### Tuning the mean nearest-neighbour distance of MnNi (CsCl type) by pressure

Calculations with CHGNet 0.3.0 in the chgnet package determine the pressure at which the mean nearest-neighbour distance of MnNi (CsCl type) comes to 2.443 Å, within 0.004 Å. Runs are available only at 0, 5, 10 and 15 GPa.

The run at 0 GPa comes first and gives 2.525 Å. It is known that pressure usually brings the atoms closer together. The value so far being too high, 10 GPa was chosen next and gave 2.465 Å. A straight line through the last two runs reaches the target at about 13.7 GPa. The nearest available setting, 15 GPa, gives 2.445 Å. With 2.445 Å at 15 GPa, the target of 2.443 Å is met after three runs.